# Search over strain along [0001] under uniaxial stress for a chosen basal-plane phonon-limited resistivity at 300 K of Sc (hcp)

The question is at which strain along [0001] under uniaxial stress the basal-plane phonon-limited resistivity at 300 K of Sc (hcp) reaches 55.44 μΩ cm, within 0.50 μΩ cm. This is answered by calculations with PBEsol in the unnamed code. Runs can only be performed at the following settings: -4.5, -3, -1.5 and 0 %.

The initial run was done at 0 % and yields 62.67 μΩ cm. A result that is too high at the edge of the range leaves only one direction open. Accordingly, −1.5 % was chosen next, giving 58.48 μΩ cm. From a straight line through the two most recent results, the target should be met near −2.6 %. The run was made at −3 %, the nearest possible setting, giving 55.27 μΩ cm. With this, the tolerance is satisfied and the search was stopped.

The runs are summarized in the following table, in chronological order.

| strain (%) | basal-plane phonon-limited resistivity at 300 K (μΩ cm) |
|---|---|
| 0 | 62.67 |
| −1.5 | 58.48 |
| −3 | 55.27 |